Finding the strain along [100] under uniaxial stress at which MgVO2 (C2/m) reaches a target maximum zone-centre vibration frequency

The question for MgVO2 (C2/m) is this: at which strain along [100] under uniaxial stress does its maximum zone-centre vibration frequency come to 579.2 cm⁻¹, within 0.8 cm⁻¹? Calculations with r2SCAN in the unnamed code will tell us. Here the choice is limited: a run can be performed at -1, 0, +1 and +2 %, and at no other setting.

Our first run is made at 0 % and returns 574.2 cm⁻¹. This is too low, and a single run does not tell us which way to move, so we make a second run at +1 %. It gives 569.0 cm⁻¹. The straight line through the two most recent runs crosses the target at about −1.0 %. Taking the closest available setting, −1 %, we find 579.4 cm⁻¹. The result therefore lies close enough to the target of 579.2 cm⁻¹, and we stop after three runs.